This section follows a search for the isotropic strain that brings the shortest interatomic distance of NbAs (I4_1md) to 2.642 Å, with a tolerance of 0.004 Å, based on PBE runs in the unnamed plane-wave code. Runs are available at -5.84, -2.35, 0, +0.15, +0.95, +1.79 and +4.36 % and at no other settings, which means the setting in question can only be one of these.

The search begins at 0 %, where the result is 2.631 Å. It is known that stretching the lattice lengthens the bonds. With the current value too low, this pointed the search toward +0.95 %, and the run there gave 2.655 Å. From a straight line through the last two runs, the target should be reached at about +0.44 %. The next run is therefore made at +0.15 %, the nearest setting available, and gives 2.635 Å. No available setting met the tolerance. The target 2.642 Å lies between the results for +0.15 % and +0.95 %, which are neighbours among the settings, but neither came close enough. The nearer of the two is +0.15 %, at 2.635 Å, and a straight line between the two results reaches the target at about +0.43 %.